The task is to find which of 11 crystals that contain titanium has a maximum zone-centre phonon frequency without LO shift of 643.8 cm⁻¹, within 20.0 cm⁻¹. The maximum zone-centre phonon frequency without LO shift is calculated for one candidate at a time, with PBEsol in Quantum ESPRESSO.

The following table gives the mean nearest-neighbour distance of each candidate. The values come from earlier calculations.

| candidate | mean nearest-neighbour distance (Å) |
|---|---|
| TiGe2SnO8 (Cmmm) | 1.9201 |
| Zr2HfTiN4 (P4/mmm) | 2.2347 |
| BaSr2Ti3O9 (P4/mmm) | 2.1096 |
| BaTiSO2 (P4/mmm) | 2.2761 |
| LiLaTi2O6 (I-42m) | 2.0383 |
| TiMoN2 (Imm2) | 2.1368 |
| TiPtSn (half-Heusler) | 2.6665 |
| TiMo2 (CdI2 type) | 2.6769 |
| HfTi3O8 (C222) | 1.9369 |
| BaCaTi2O6 (P4mm) | 2.0537 |
| TiCO4 (Cmmm) | 1.7136 |

The choice of candidates is guided by earlier results. For crystals that contain titanium, those with a larger mean nearest-neighbour distance mostly have a lower maximum zone-centre phonon frequency without LO shift.

A first calculation for TiMo2 yields a maximum zone-centre phonon frequency without LO shift of 256.1 cm⁻¹.

This result is too low. A crystal with a smaller mean nearest-neighbour distance is therefore next. This is Zr2HfTiN4, with a mean nearest-neighbour distance of 2.2347 Å. It gives 553.2 cm⁻¹.

A linear estimate from the last two results gives a mean nearest-neighbour distance of about 2.0999 Å. The closest remaining candidate is BaSr2Ti3O9, with 2.1096 Å. Its result is 768.5 cm⁻¹.

The last two results define a straight line. It reaches the target at a mean nearest-neighbour distance of about 2.1821 Å. TiMoN2 is nearest among those left, at 2.1368 Å, and it gives 632.0 cm⁻¹.

The target of 643.8 cm⁻¹ is reached within the tolerance. This crystal is the answer, found after four runs.